The question was at which share of Cs replaced by Rb the formation energy of Cs4Au7Sn2 (R-3m) reached -0.389 eV/atom, within 0.001 eV/atom. It was answered with PET-OMat-S calculations in UPET. Runs were available for 0, 25, 50, 75 and 100 %, and only for these.

A first run was made at 100 %. It gave -0.375 eV/atom.

With the first run at the end of the range and its value too high, only one direction was left to search. The run at 50 % followed and returned -0.388 eV/atom.

The result lay within the tolerance of the target, so no further runs were made.